### A target transverse speed of sound for MgSe (rock salt): search over the pressure

The pressure is sought at which the transverse speed of sound of MgSe (rock salt) reaches 3.24 km/s, within 0.01 km/s. This is answered by calculations with PBEsol in Quantum ESPRESSO. Available settings: 0, 1.5, 3, 4.5 and 6 GPa. No other settings can be run.

The search is started at 3 GPa. The result is 3.35 km/s. This result is too high. To find the direction, a second run is needed. At 0 GPa, it gives 3.24 km/s. This lies within the tolerance of the target. The search is finished after two runs.